The question here is at which pressure the lattice parameter a of B2PN (P3m1) reaches 2.677 Å, within 0.001 Å. We answer it with GFN1-xTB calculations in tblite 0.8.0. For this question the available settings are 0, 1.5, 3 and 6 GPa. Intermediate values cannot be run.

At 0 GPa, the first calculation gives 2.685 Å. The result so far is too high, and pressure usually shortens the lattice parameters. On that basis the search continues with 3 GPa, which returns 2.674 Å.

A linear estimate from the last two runs puts the target near 2.2 GPa. We run at 1.5 GPa, the closest setting available, and get 2.679 Å. This search finds no suitable setting. The results for 1.5 GPa and 3 GPa lie on opposite sides of 2.677 Å, and neither is within the tolerance. The nearer is 1.5 GPa, at 2.679 Å. If the result changes linearly between them, the target corresponds to about 2.1 GPa.

Below, the same runs are set out in a single table, in the order in which they were carried out.

| pressure (GPa) | a (Å) |
|---|---|
| 0 | 2.685 |
| 3 | 2.674 |
| 1.5 | 2.679 |